Search over share of Ge replaced by Si for a target mean nearest-neighbour distance of Ge2Sn3 (Cm)

The question addressed is at which share of Ge replaced by Si the mean nearest-neighbour distance of Ge2Sn3 (Cm) reaches 2.6272 Å, within 0.0040 Å. This is answered by PET-OMat-S calculations in UPET. Calculations can be carried out only at the following settings: 0, 25, 50, 87.5 and 100 %.

A first run was made at 0 %, giving 2.6709 Å. Since the first run, at an extreme setting, gave a value that was too high, the settings on one side only are left. The next run is made with 25 %, giving 2.6479 Å. A linear estimate from the last two runs places the target near 47 %. The closest available setting is 50 %, where 2.6256 Å was obtained. The value is accepted, since it falls within the tolerance of the target. The search ends after three runs.